# Matching a wanted density of states near the Fermi level across crystals of space group C2/m

The task: find one of 12 crystals of space group C2/m whose density of states near the Fermi level is 0.73 states/eV per atom, within 0.02 states/eV per atom. We calculate candidates one by one with WC in FLEUR MaX-R8.1. r2SCAN provides the relaxed structures. The calculations here start from them. The table gives the known mean atomic mass of each candidate.

```
candidate  mean atomic mass (u)
Al3Cu                     36.12
Pt2W3Si4                 117.11
Nb2Mo3                    94.73
Al4CoCu                   38.40
Ta2NbW2C5                 88.25
Ag3W5                    155.35
Ru2Mo                     99.36
VMoSi4                    43.21
TiAl6W                    49.20
Al6CuRu2                  47.51
Al5Ag                     40.46
ZrHfN2                    74.43
```

The choice follows a trend from earlier results for crystals of space group C2/m: a higher mean atomic mass mostly comes with a higher density of states near the Fermi level. The first candidate is Ta2NbW2C5. Its density of states near the Fermi level comes out as 0.41 states/eV per atom. We need a higher value, so we move to a higher mean atomic mass. Ag3W5 has 155.35 u and gives 0.73 states/eV per atom. This crystal meets the target. No further calculation is needed.